### Which of the crystals that contain gallium has the wanted band gap?

Exercise: which of 11 crystals that contain gallium has a band gap of 2.36 eV, within 0.09 eV? The band gap is calculated with HSE06 in VASP, one candidate at a time. Structure relaxation was done earlier, with r2SCAN. The table lists the known mean atomic mass of each candidate.

```json
[
  {"candidate": "GaCuSi2O6", "structure": "R3", "mean atomic mass (u)": 28.5},
  {"candidate": "BaGa2SnO6", "structure": "P4/mmm", "mean atomic mass (u)": 49.1},
  {"candidate": "ScAl2GaSe6", "structure": "R3", "mean atomic mass (u)": 64.2},
  {"candidate": "AlGa4Sb5", "structure": "I-4m2", "mean atomic mass (u)": 91.5},
  {"candidate": "AlGaIn2N4", "structure": "I-4", "mean atomic mass (u)": 47.8},
  {"candidate": "AlGa3P4", "structure": "R3m", "mean atomic mass (u)": 45.0},
  {"candidate": "Sc2Ga3InN6", "structure": "R3", "mean atomic mass (u)": 41.5},
  {"candidate": "GaIn2Sb3", "structure": "Pm", "mean atomic mass (u)": 110.8},
  {"candidate": "AlGa2SbN2", "structure": "P3m1", "mean atomic mass (u)": 52.7},
  {"candidate": "GaAgTe2", "structure": "I4/mcm", "mean atomic mass (u)": 108.2},
  {"candidate": "Al4GaSb5", "structure": "Imm2", "mean atomic mass (u)": 78.6}
]
```

What do earlier results tell us? For crystals that contain gallium, the band gap is mostly smaller when the mean atomic mass is higher. We pick candidates with this in mind.

For AlGa4Sb5, the first candidate, we get 0.94 eV.

We are too low. A crystal with a lower mean atomic mass should help. AlGa2SbN2 has 52.7 u and gives 0.00 eV.

The value for AlGa2SbN2 went away from the target. The mean atomic mass is clearly not the only factor. The search continues. We are too low. A crystal with a lower mean atomic mass should help. GaCuSi2O6 has 28.5 u and gives 2.36 eV.

This matches the target of 2.36 eV, so this crystal is the answer.